Selecting crystals that contain vanadium by their density

We looked for a density of 6.7 g/cm³, within 0.2 g/cm³, among 11 crystals that contain vanadium. One candidate at a time was calculated with PBEsol in the unnamed plane-wave code. The table below gives the known mean atomic mass for each candidate.

```
candidate     structure  mean atomic mass (u)
VPtSi      half-Heusler                  91.4
TaVSi2            P-6m2                  72.0
VMoSi4             Cmme                  43.2
ZrTiV2O8             Cm                  30.7
Ta2VCN2            Amm2                  75.5
Li2VO2F            C2/m                  19.3
VPb2AsO6         P4/mmm                  63.6
TaVO4              Pnc2                  49.3
NbV3S8             C2/m                  41.9
Hf2V2CN3           C2/m                  64.1
V2GaC          P6_3/mmc                  45.9
```

The search is guided by a trend seen in earlier results for crystals that contain vanadium. In these, a higher mean atomic mass is mostly accompanied by a higher density.

For the first candidate, TaVO4, the density came out as 7.6 g/cm³. With the result above the target, we turned to VMoSi4, whose mean atomic mass of 43.2 u is lower. It yielded 5.6 g/cm³. A straight line through the last two results puts the target at a mean atomic mass of about 46.6 u. Of the remaining candidates, V2GaC comes nearest, at 45.9 u, and it gave 6.6 g/cm³. It is therefore the crystal that was looked for. The search required three runs.